A target maximum zone-centre phonon frequency without LO shift among crystals that contain hafnium

The task is to find, among 14 crystals that contain hafnium, a crystal with a maximum zone-centre phonon frequency without LO shift of 305 cm⁻¹, to within 20 cm⁻¹. Each candidate is calculated separately with MACE-MPA-0+D3(BJ) in MACE.

Previous calculations provide the mean nearest-neighbour distance of each candidate. The table lists them.

| candidate | mean nearest-neighbour distance (Å) |
|---|---|
| KLaHf2O6 (Pmm2) | 2.1861 |
| BaHfN2O8 (P-3m1) | 1.5531 |
| Hf2SiGeO8 (I-4) | 1.7941 |
| HfGeSn2O8 (P2/m) | 2.0053 |
| ZrHf2SnS8 (P2/m) | 2.5534 |
| HfPtSe2S2 (P2/m) | 2.4956 |
| Sr2HfTiO6 (I4/m) | 2.1108 |
| Sr2HfSnO6 (I4/m) | 2.1733 |
| HfTiSi2C4 (P3m1) | 1.9376 |
| HfSb2H2O6 (P-3m1) | 1.8375 |
| HfGe2SnO8 (Cmm2) | 1.9378 |
| HfS3 (P2_1/m) | 2.3318 |
| Sc4ZrHfO10 (Amm2) | 2.0474 |
| MgHfAl2O6 (R32) | 1.9083 |

For crystals that contain hafnium, earlier results link a larger mean nearest-neighbour distance to a lower maximum zone-centre phonon frequency without LO shift in most cases. The choice of candidates follows this rule.

Starting with Sr2HfSnO6, we get 765 cm⁻¹.

We need a lower value and therefore a larger mean nearest-neighbour distance. The next candidate, HfPtSe2S2 (2.4956 Å), yields 305 cm⁻¹.

With this result the target of 305 cm⁻¹ is met, and the search among the crystals is complete.